Band gap as a selection criterion within crystals that contain magnesium

The aim is to find, among 12 crystals that contain magnesium, a crystal whose band gap is 3.8 eV to within 0.2 eV. The band gap was computed with mBJ in VASP, one candidate at a time. All structures were taken from an earlier relaxation with LDA. The following table gives the known mean atomic mass of each candidate.

| candidate | structure | mean atomic mass (u) |
|---|---|---|
| MgCdS2 | P3m1 | 50.21 |
| Mg4ZnCdO6 | P2/m | 30.92 |
| Ca2MgCdSi4O12 | C2 | 26.06 |
| MgSiO3 | C2/c | 20.08 |
| MgZn3Cd2Se6 | P31m | 76.59 |
| MgSiO3 | Pbcn | 20.08 |
| Mg4CdNiO6 | P2/m | 30.36 |
| MgZn2CdO4 | P4/mmm | 41.43 |
| MgTiO3 | I4/mcm | 24.03 |
| MgZn2Se3 | Imm2 | 65.33 |
| CaMgSi2O6 | C2/c | 21.65 |
| MgZn2O3 | Imm2 | 33.84 |

The choice is guided by earlier results for crystals that contain magnesium: those with a higher mean atomic mass mostly have a smaller band gap.

The first candidate is MgZn2O3, whose band gap comes out as 3.3 eV. The result falls short of the target, which points to a crystal with a lower mean atomic mass. For Mg4CdNiO6, with 30.36 u, the value is 4.6 eV. The linear estimate based on the last two results is a mean atomic mass of about 32.50 u. We therefore calculated Mg4ZnCdO6, whose mean atomic mass of 30.92 u is the closest among those left, and obtained 4.6 eV. The search did not yield a suitable crystal for the target of 3.8 eV. Based on the values obtained and the rule used to choose candidates, such a crystal should have a mean atomic mass between 30.92 u and 33.84 u. There is no untried candidate in this range. The nearest value was that of MgZn2O3, 3.3 eV.